The aim is a density of 9.93 g/cm³ for Cr2WB3 (Amm2), within 0.03 g/cm³, and the biaxial strain in the (001) plane needed for it is determined by calculation (PET-OMat-S, UPET). For this question, results can be obtained at -2, -1, 0, +1 and +2 % only.

A first run was made at 0 %, giving 9.68 g/cm³.

With the value so far being too low, the search is moved towards -2 %, because stretching a crystal usually lowers its density. This run gives 9.93 g/cm³.

The value is accepted, since it falls within the tolerance of the target. The search ends after two runs.